The question is at which share of Te replaced by Se the volume per atom of CdTe (zinc blende) reaches 29.703 Å³, within 0.300 Å³. We answer it with PET-MAD-S 1.6+D3(BJ) calculations in UPET 0.3.1. We can only run the calculation at a fixed set of settings, namely 0, 25, 50, 75 and 100 %.

At 0 %, the first calculation comes out at 34.511 Å³. So the opening run was at the edge of the range, and it gave too high a value. There is no room to go further out, which means every remaining candidate is on one side. We take 50 % next and get 31.421 Å³. Using a straight line through the two latest runs, we'd expect the target at about 78 %. We run the nearest setting, 75 %, and get 29.880 Å³. This result is within the tolerance, which ends the search.